The question for Cr3Si (Pm-3n) is at which biaxial strain in the (111) plane its density reaches 6.862 g/cm³, within 0.020 g/cm³. We answer it with PBE calculations in GPAW 26.7.0. We cannot choose the setting freely, because runs are possible only at -3.6, -2.4, -1.2 and 0 %.

A first calculation at 0 % yields 6.638 g/cm³. As stretching a crystal usually lowers its density, and the present value is too low, the search moves towards -1.2 %. With this setting we obtain 6.743 g/cm³. Drawing a straight line through the last two results, we expect the target near -2.6 %. We run the closest available setting, -2.4 %, and obtain 6.849 g/cm³. The result therefore meets the target of 6.862 g/cm³ within the tolerance, and we end the search.